## Finding the share of Ti replaced by Hf that gives La2Ti2O7 (Fd-3m) a desired band gap

For La2Ti2O7 (Fd-3m), the share of Ti replaced by Hf is sought at which its band gap comes to 4.255 eV, within 0.070 eV, by means of PW91 calculations performed with SIESTA. Calculations are available only at 0, 25, 50, 75 and 100 %, so the answer can be given only in terms of these settings.

At 0 %, the initial run produces 2.833 eV. With the first run at one end of the range producing a value that was too low, only settings lying on one side were left to examine. Of these, 50 % came next, and the result was 3.067 eV. Continuing in the same direction, since the last step did not go far enough, the next run at 100 % gives 4.268 eV. Since this agrees with the target of 4.255 eV within the tolerance, no further runs are needed. By interpolation between the runs, a value of exactly 4.255 eV corresponds to a setting of about 99.5 %.

For reference, the table that follows lists every run discussed so far, arranged in the sequence in which it was performed.

```
share replaced (%)  band gap (eV)
0                           2.833
50                          3.067
100                         4.268
```